Sifting through crystals of space group F-43m in pursuit of a given formation energy

Here the search runs over 10 crystals of space group F-43m: the aim is a formation energy of -0.7073 eV/atom, within 0.0700 eV/atom, and each candidate is calculated on its own with MACE-MPA-0 in MACE. Here are the candidates alongside their mean nearest-neighbour distance, as found in earlier calculations.

```
candidate  mean nearest-neighbour distance (Å)
ScTaIr6B                                  2.24
ScGaAgPt                                  2.81
CuAgAuSn                                  2.86
BaSeO4                                    1.92
KSrNbSbO6                                 2.21
HfZn4SnO8                                 2.03
ZnIn4CdO8                                 2.15
TaRhWMo                                   2.74
Cr4InCuS8                                 2.40
CuRh2P2I2                                 2.39
```

Previous results for crystals of space group F-43m suggest a useful rule: where the mean nearest-neighbour distance is larger, the formation energy is mostly higher too. The search makes use of this.

1. First up is ScGaAgPt: its formation energy comes out at -0.5617 eV/atom.
2. That is too high, so the next candidate should have a smaller mean nearest-neighbour distance: TaRhWMo, with 2.74 Å. It gives -0.0585 eV/atom.
3. Contrary to the rule of thumb, TaRhWMo takes us further from the target, a reminder that the mean nearest-neighbour distance is not the whole story. We carry on. To bring the value down, the next choice has a smaller mean nearest-neighbour distance: Cr4InCuS8, at 2.40 Å, giving -0.6601 eV/atom.

At -0.6601 eV/atom, Cr4InCuS8 is close enough to -0.7073 eV/atom, so the search ends after three runs.